**Finding the biaxial strain in the (100) plane that gives HfTi3O8 (C2/m) a chosen volume per atom**

The task here is to find the biaxial strain in the (100) plane that brings the volume per atom of HfTi3O8 (C2/m) to 10.94 Å³, with a tolerance of 0.02 Å³. The answer comes from calculations with PBEsol using VASP 6.6.1. Calculations are available only at the following settings: 0, +1.5, +3 and +4.5 %.

We start at 0 % and obtain 10.83 Å³. The value so far is too low. Since stretching a crystal usually gives it more volume, the next setting should lie on the side this indicates, so we try +3 %. It gives 11.07 Å³. If we draw a straight line through the last two results, it meets the target near +1.4 %. We run at +1.5 %, the closest setting available, and obtain 10.95 Å³. The result lies within the tolerance, so no further runs are needed.

For reference, the runs described above are collected in the following table, in the order they were carried out.

| strain (%) | volume per atom (Å³) |
|---|---|
| 0 | 10.83 |
| 3 | 11.07 |
| 1.5 | 10.95 |